We want the volume per atom of NbW2Mo (P2/m) to come to 16.62 Å³, give or take 0.02 Å³, and we look for the biaxial strain in the (001) plane that does this. Each run is a SevenNet-0 calculation in SevenNet 0.13.0. We can only run the calculation at the following settings: -1, 0, +1 and +2 %.

At 0 %, the starting point, the result is 16.58 Å³.

At this point the value is too low. Recall that stretching a crystal usually gives it more volume. Following this, we move to +1 %, which gives 16.68 Å³.

Between 0 % and +1 % there is no further setting to try, and neither of them comes within the tolerance of the target, even though 16.62 Å³ lies between their results. The closer one is 0 %, giving 16.58 Å³. Drawing a straight line between the two results, the target is reached at about +0.4 %.